The target was a minimum direct gap of 1.231 eV for Ga2B3As2N3 (Cm), with a tolerance of 0.008 eV, and the setting to find was the pressure. All runs used GLLB-SC in GPAW. I used structures that had been relaxed beforehand with PBE. Runs were possible at 0, 2, 4 and 6 GPa and at no other settings.

The starting point was 2 GPa, and the run there gave 1.292 eV. Too high, and one point was not enough to know the direction. A second run at 6 GPa gave 1.396 eV.

A linear estimate from the previous two points gave about -0.3 GPa. I ran the nearest available setting, 0 GPa, which gave 1.236 eV. The result was within the tolerance, which ended the search after three runs.

The runs described above, in the order they were made, were as follows:

\begin{tabular}{lr}
\hline
pressure (GPa) & minimum direct gap (eV) \\
\hline
2 & 1.292 \\
6 & 1.396 \\
0 & 1.236 \\
\hline
\end{tabular}